Using MACE-MPA-0 in MACE, we look for the biaxial strain in the (111) plane at which the strain normal to the plane of SiGe3C4 (P-43m) equals -1.08 % to within 0.10 %. For this question the available settings are -3, -1.5, +1.5 and +3 %. Intermediate values cannot be run.

The first run, at -3 %, gives 1.24 %.

The result so far is too high, and a crystal that is stretched in a plane usually gets thinner across it. On that basis the search continues with +1.5 %, which returns -0.57 %.

A linear estimate from the last two runs puts the target near +2.8 %. We run at +3 %, the closest setting available, and get -1.10 %.

With this result inside the tolerance, the search is complete. It took three runs in total.

All runs from this section are summarised below, listed in the order in which they were done.

```
strain (%)  normal strain (%)
-3                       1.24
1.5                     -0.57
3                       -1.10
```